### A search among crystals of space group C2/m for a prescribed band gap

This search examines 12 crystals of space group C2/m for a band gap of 4.6 eV, with a tolerance of 0.2 eV. Each candidate is calculated individually with r2SCAN+D3(BJ), using the unnamed plane-wave code.

Earlier calculations provide the formation energy for every candidate, as given in the following table.

| candidate | formation energy (eV/atom) |
|---|---|
| Al2Ga2SiO8 | −2.7343 |
| BiSbS3 | −0.3784 |
| MgP2O6 | −2.3740 |
| Ca3V2O8 | −3.1045 |
| BiSbTe3 | −0.1362 |
| InS | −0.7610 |
| SiSn3O8 | −2.1021 |
| BiSbSe3 | −0.3070 |
| GeSeS | −0.2539 |
| Hf2TiSe4S2 | −1.5690 |
| Y3Sc4N7 | −2.1201 |
| Pt2Sn3S10 | −0.5757 |

Earlier results for crystals of space group C2/m show that those with a higher formation energy mostly have a smaller band gap. This guides the choice of candidates. The first candidate is Hf2TiSe4S2, with a calculated band gap of 0.4 eV. Since the result is too low, the search moves to a lower formation energy. The candidate Al2Ga2SiO8, whose formation energy is −2.7343 eV/atom, gives 4.5 eV. It is thus the crystal that was sought, and the search ends here.